Screening films that contain nickel by their density of states near the Fermi level

The task is to pick, from 10 films that contain nickel, one with a density of states near the Fermi level of 0.243 states/eV per atom, allowing 0.030 states/eV per atom either way. The density of states near the Fermi level of each candidate is calculated with PBE in Quantum ESPRESSO 7.5, one at a time.

The table below lists the mean nearest-neighbour distance for each candidate, taken from earlier calculations.

| candidate | crystal structure | film | mean nearest-neighbour distance (Å) |
|---|---|---|---|
| AlNi2As(010) | Pmc2_1 | 5.7 Å | 2.3572 |
| Fe3Co2Ni(110) | P4/mmm | 8.1 Å | 2.4100 |
| NbNi3(100) | I4/mmm | 3.6 Å | 2.4505 |
| Fe2Ni3(001) | Immm | 12.7 Å | 2.4684 |
| Co2NiIr(100) | P2_1/m | 5.1 Å | 2.4149 |
| NiCu(11-20) | R-3m | 7.5 Å | 2.4327 |
| Fe3CoNi(0001) | – | 8 Å, Ni at the surface | 2.3828 |
| NiIrGe2(100) | Pmn2_1 | 5.4 Å | 2.4053 |
| Ni3Si2Ge(001) | Pmmn | 14.3 Å | 2.3369 |
| NiPdSi2(010) | Pmc2_1 | 17.8 Å | 2.3493 |

Earlier results for films that contain nickel show that those with a larger mean nearest-neighbour distance mostly have a higher density of states near the Fermi level. We used this to guide our choice of candidates. The calculation for AlNi2As(010), the first candidate, gives 0.638 states/eV per atom. Since we are above the target, we look for a smaller mean nearest-neighbour distance. For Ni3Si2Ge(001) it is 2.3369 Å, and the result is 0.241 states/eV per atom. So this is the crystal that was sought, and the search ends at this point.